The Young's modulus of crystals that contain sulfur and the selection of a candidate

Which of 12 crystals that contain sulfur has a Young's modulus of 88.86 GPa, within 2.00 GPa, is settled here by calculating the candidates one after another with PET-OMat-S+D3(BJ) in UPET. Earlier calculations give the formation energy of each candidate, as listed below.

<table>
<tr><th>candidate</th><th>formation energy (eV/atom)</th></tr>
<tr><td>Sn4SeS7 (P3m1)</td><td>-0.521</td></tr>
<tr><td>Zn4Te3S (Cm)</td><td>-0.462</td></tr>
<tr><td>GaTlS2 (P-6m2)</td><td>-0.414</td></tr>
<tr><td>ZnCd3S4 (Pmm2)</td><td>-0.721</td></tr>
<tr><td>Co4Sb3AsS4 (R3)</td><td>-0.512</td></tr>
<tr><td>HfSn2SeS5 (Cm)</td><td>-0.845</td></tr>
<tr><td>GaIn3Te2S2 (P3m1)</td><td>-0.416</td></tr>
<tr><td>WMoTe2S2 (Cm)</td><td>-0.544</td></tr>
<tr><td>Hf2Se3S (P3m1)</td><td>-1.430</td></tr>
<tr><td>AlInS3 (R3c)</td><td>-0.894</td></tr>
<tr><td>ZrS2 (CdI2 type)</td><td>-1.671</td></tr>
<tr><td>AsPS3 (P2_1/c)</td><td>-0.228</td></tr>
</table>

Among crystals that contain sulfur, a higher formation energy has mostly gone with a lower Young's modulus in earlier results, and the choice of candidates follows this.

With GaIn3Te2S2 as the first candidate, the result is 37.39 GPa.

To bring the value up, the next candidate is AlInS3, whose formation energy is lower at -0.894 eV/atom. The result is 89.39 GPa.

Here the tolerance is met, and this crystal is the one that was looked for.